## Finding the biaxial strain in its plane that gives Ge2SeS (single layer) a target ionisation energy

Calculations with HSE06@PBE, done in GPAW 26.7.0, are used to find the biaxial strain in its plane at which the ionisation energy of Ge2SeS (single layer) comes to 4.844 eV, within a tolerance of 0.030 eV. Structural relaxation was done beforehand, with PBE. For reference, the available settings are -2.4, -1.2, 0, +1.2 and +2.4 %, and no others.

At +1.2 %, the first calculation yields 5.108 eV. The value is above the target, and a single run cannot tell the direction, so we try −1.2 % next. The result is 4.744 eV.

The last two points define a straight line that meets the target at about −0.5 %. At 0 %, the closest available setting, the value is 4.908 eV. The search stops here with no setting found. The target of 4.844 eV falls between the results for the neighbouring settings −1.2 % and 0 %, but both miss the tolerance. The closest result is 4.908 eV, for 0 %. Between them, a straight line reaches the target at about −0.5 %.